Out of 10 crystals of space group P2_1, we want the one with a formation energy of −3.1211 eV/atom within 0.1000 eV/atom. The formation energy comes from r2SCAN calculations in the unnamed code, done candidate by candidate. The table below lists the mean nearest-neighbour distance of each candidate, taken from earlier calculations.

| candidate | mean nearest-neighbour distance (Å) |
|---|---|
| NiPdSiGe | 2.37 |
| CoIrSi2 | 2.35 |
| HfSiO4 | 1.72 |
| Ni2SiGe | 2.36 |
| HfSiN2O | 1.74 |
| TiSiO4 | 1.65 |
| SiGe | 2.41 |
| TiSiN2O | 1.71 |
| Mn2SiGe | 2.37 |
| ZrSiN2O | 1.74 |

For crystals of space group P2_1, earlier results show a formation energy that is mostly higher where the mean nearest-neighbour distance is larger. We let this guide which candidate to try. The first candidate is Ni2SiGe. Its formation energy comes out as −0.1996 eV/atom. The result is above the target. We move to a smaller mean nearest-neighbour distance and pick TiSiN2O (1.71 Å), which gives −1.8929 eV/atom. That is too high, so next we take a crystal with a smaller mean nearest-neighbour distance: TiSiO4, whose mean nearest-neighbour distance is 1.65 Å. It gives −3.0932 eV/atom. The result lies within the tolerance, so this crystal is the one we wanted.